### A wanted minimum direct gap sought among crystals of space group P6_3mc that contain selenium

The search concerns 9 crystals of space group P6_3mc that contain selenium, of which one with a minimum direct gap of 0.51 eV (within 0.05 eV) is wanted. Each minimum direct gap is calculated separately with PBEsol in GPAW 26.7.0.

The table below gives the mean atomic mass, which is known beforehand for each candidate.

```
candidate  mean atomic mass (u)
Cd3Te2Se                    112
Mg3TeSe2                     60
Zn3SeS2                      57
Mg2SeS                       40
Zn3TeSe2                     80
MgZnSe2                      62
Hg3AsSe4I                   124
CdSe                         96
Zn2SeS                       60
```

Earlier results for crystals of space group P6_3mc that contain selenium indicate that a higher mean atomic mass mostly comes with a smaller minimum direct gap, and the candidates are chosen with this in mind.

Mg3TeSe2 is calculated first and yields 1.68 eV.

This is too high, so a crystal with a higher mean atomic mass is taken next: Cd3Te2Se, with 112 u. It gives 0.27 eV.

A straight line through the last two results places the target at a mean atomic mass of about 103 u. Of the remaining candidates, CdSe comes nearest (96 u) and gives 0.48 eV.

The target is met by this crystal, so no further candidates are examined.